This section searches for the biaxial strain in the (001) plane that gives CsYHgSe3 (Cmcm) a volume per atom of 31.8 Å³, with a tolerance of 0.1 Å³. All runs use r2SCAN, as implemented in VASP. Calculations are available only at -1, 0, +1 and +2 %.

The search begins at 0 %, with a result of 32.0 Å³. The value so far is too high. Since stretching a crystal usually gives it more volume, the next setting is -1 %, which gives 31.4 Å³. Since 31.8 Å³ falls between the results for the neighbouring settings -1 % and 0 %, and neither result is within the tolerance, no setting is accepted. The closest is 0 %, with 32.0 Å³. A straight line through both results meets the target at about -0.3 %.